Which pressure brings the maximum zone-centre phonon frequency without LO shift of Al2CoNi (P4/mmm) to 411.4 cm⁻¹, within 2.0 cm⁻¹? Calculations with LDA in Quantum ESPRESSO can answer this. Runs are possible at 0, 4, 8, 12 and 16 GPa and at no other settings.

At 8 GPa, the calculation gives 422.8 cm⁻¹. That is too high, and a single run does not show which way to go, so the next run was at 16 GPa. It gave 444.9 cm⁻¹.

Drawing a straight line through the two most recent points puts the target near 3.9 GPa, so the next run is at 4 GPa, the closest setting available, and it yields 410.8 cm⁻¹. That is close enough to the target of 411.4 cm⁻¹, and the search concludes after three runs.